The goal is a mean nearest-neighbour distance of 2.5487 Å, within 0.0300 Å, and the candidates are 10 crystals of three elements. Calculations with PBEsol in VASP are done for one candidate at a time.

The following table gives the mean atomic mass of every candidate. These values are known beforehand.

| candidate | mean atomic mass (u) |
|---|---|
| MgCd5Te6 (P3m1) | 112.66 |
| GaInTe3 (C2/m) | 113.47 |
| Ni4P3S5 (R3) | 40.67 |
| MgZnPt (Imma) | 94.92 |
| KMnSe2 (R3m) | 62.99 |
| Li3TaO4 (Pmn2_1) | 33.22 |
| Ga2AsP (R-3m) | 61.34 |
| CoPtSi4 (R-3m) | 61.06 |
| Co2AgIr (P4/mmm) | 104.49 |
| BaSrBi (I4/mmm) | 144.64 |

For crystals of three elements, earlier results indicate that the mean nearest-neighbour distance is mostly larger where the mean atomic mass is higher. The choice of candidates follows this trend. A first calculation for BaSrBi gives a mean nearest-neighbour distance of 3.4285 Å. Since the value is too high, the next choice is KMnSe2, with a lower mean atomic mass of 62.99 u. The result is 2.7420 Å. A straight line through the last two results puts the target at a mean atomic mass of about 40.00 u. Of the candidates left, Ni4P3S5 comes nearest, at 40.67 u, and it gives 2.1800 Å. A linear estimate puts the target at a mean atomic mass of about 55.31 u. Of the remaining crystals, CoPtSi4 comes closest with 61.06 u, and its calculation gives 2.3189 Å. This is too low, so the next candidate has a higher mean atomic mass: Ga2AsP, whose mean atomic mass is 61.34 u. It gives 2.5674 Å. This is the crystal the search was looking for.